Using rVV10 in the unnamed plane-wave code, we look for the biaxial strain in the (001) plane that brings the density of states near the Fermi level of WMoTe4 (P2_1/m) to 0.38 states/eV per atom, within 0.01 states/eV per atom. Calculations are available at -2.4, -1.2, 0, +1.2 and +2.4 % and at no other settings.

The first run, at 0 %, gives 0.33 states/eV per atom. That is too low. To find out which way to move, a second run at +1.2 % is needed. It gives 0.35 states/eV per atom.

From the last two runs, a linear estimate gives about +3.0 %. The run at +2.4 %, the nearest setting available, yields 0.38 states/eV per atom. With this result close enough to 0.38 states/eV per atom, the search ends after three runs.